Among 12 crystals that contain tellurium, one with an effective electron mass of 0.287 mₑ, within 0.030 mₑ, is sought. The effective electron mass is calculated for one candidate after another with PBEsol in VASP 6.6.1. The candidates are listed below together with their band gap, taken from earlier calculations.

| candidate | structure | band gap (eV) |
|---|---|---|
| Zn3CdTe4 | P3m1 | 0.9 |
| Lu2Te3 | R-3c | 0.8 |
| RbKTe | half-Heusler | 2.0 |
| CsKTe | half-Heusler | 1.9 |
| K3NaTe2O6 | P-3 | 3.5 |
| TeH2O3 | P1 | 3.3 |
| Ge2PbTe3 | Immm | 0.4 |
| Zn2TeSe | P3m1 | 0.5 |
| Sr4TeS3 | Pm-3m | 2.0 |
| Zn3HgTe3Se | Cm | 0.3 |
| Zn4TeSeS2 | Amm2 | 0.8 |
| Cd5HgTe6 | Cm | 0.4 |

The choice is guided by earlier results for crystals that contain tellurium, in which those with a larger band gap mostly have a larger effective electron mass. For Ge2PbTe3, taken first, the effective electron mass is found to be 0.111 mₑ. The value lies below the target. The next candidate, Zn3CdTe4, has a larger band gap (0.9 eV) and yields 0.078 mₑ. The result for Zn3CdTe4 moved away from the target, against the rule of thumb, so the band gap is not all that counts. The search is continued. As the value is too low, CsKTe is calculated next, its band gap being larger at 1.9 eV. The result is 0.310 mₑ. The target value of 0.287 mₑ is reached with this crystal, after three runs in total.